**Finding a crystal with the wanted band gap among crystals that contain gallium**

I looked for a crystal among 13 crystals that contain gallium with a band gap of 2.3 eV, give or take 0.1 eV. Each candidate was calculated in turn with AM05 in SIESTA. Before these calculations, the structures had been relaxed with PBEsol. Known mean atomic mass of the candidates:

\begin{tabular}{lrr}
\hline
candidate & structure & mean atomic mass (u) \\
\hline
GaAlAs2 & F-43m & 61.64 \\
AlGaO3 & R-3c & 28.94 \\
GaAl3N4 & P-43m & 25.84 \\
GaInSe2 & P4/nbm & 85.62 \\
GaInSb2 & Cm & 107.02 \\
Al2Ga3InAs6 & P31m & 68.96 \\
AlGaInSb3 & Imm2 & 96.13 \\
AlGa2In3N6 & P31m & 49.58 \\
Y2GaInO6 & P-6m2 & 45.83 \\
ScAlGaInO6 & R3 & 35.25 \\
ScVGaAs & Pmn2\_1 & 60.14 \\
ScGaO3 & P6\_3/mmc & 32.54 \\
Al3Ga5In2N10 & Pm & 39.96 \\
\hline
\end{tabular}

In earlier results for crystals that contain gallium, the band gap is mostly smaller when the mean atomic mass is higher. This trend guides the choice.

1. First candidate: AlGaO3, with 3.0 eV.
2. Above the target, so I went to a higher mean atomic mass. Y2GaInO6 (45.83 u) gives 2.3 eV.

That is close enough to 2.3 eV, so the search ends with this crystal.